We search 13 crystals of space group P3m1 for a minimum direct gap of 1.6 eV, within 0.1 eV, calculating one candidate at a time with TPSS in VASP 6.6.1. The structures we start from come out of an earlier relaxation with PBEsol, not with the method used here.

For each candidate, the mean atomic mass is already known. Here it is:

| candidate | mean atomic mass (u) |
|---|---|
| Cd2SeS | 84.0 |
| Si4GeC5 | 24.5 |
| Si5SnC6 | 27.6 |
| GaAlP2 | 39.7 |
| Al5GaN6 | 24.1 |
| Al3As2P | 43.6 |
| LaZnAgAs2 | 92.4 |
| Al5GaAs6 | 54.5 |
| Al5GaP6 | 32.5 |
| LaScO3 | 46.4 |
| Ga3AlAs4 | 67.0 |
| Al3AsP2 | 36.3 |
| MgCd5S6 | 64.9 |

Here the mean atomic mass helps us. For crystals of space group P3m1, earlier results show that a higher mean atomic mass mostly means a smaller minimum direct gap, so we pick candidates accordingly.

First up is Al3As2P. It comes out at 2.5 eV.

That lands too high. We choose MgCd5S6, which has a higher mean atomic mass of 64.9 u, and get 1.6 eV.

So this is the crystal we are looking for, and we stop after two runs.